The task was to determine the biaxial strain in the (100) plane that brings the band gap of HfPtS4 (P2/m) to 0.542 eV within 0.003 eV. I used LDA in FLEUR MaX-R8.1 for this. All structures had first been relaxed with PBE+D3(BJ), and the calculations were made on those. The calculations can only be carried out at -0.75, 0, +0.75 and +1.5 %, so the answer is limited to these settings.

The first run, at −0.75 %, gave 0.550 eV. With the extreme setting of the first run giving too high a result, every remaining candidate lay on a single side of it. Of these, +0.75 % was tried next, and the calculation returned 0.504 eV. The target therefore lies between the results at −0.75 % and +0.75 %, so the next run was at 0 %, between the two. It gave 0.542 eV. With this result the target is met within the tolerance, after three runs.

The following table summarises each run in turn, from first to last.

```
strain (%)  band gap (eV)
−0.75               0.550
0.75                0.504
0                   0.542
```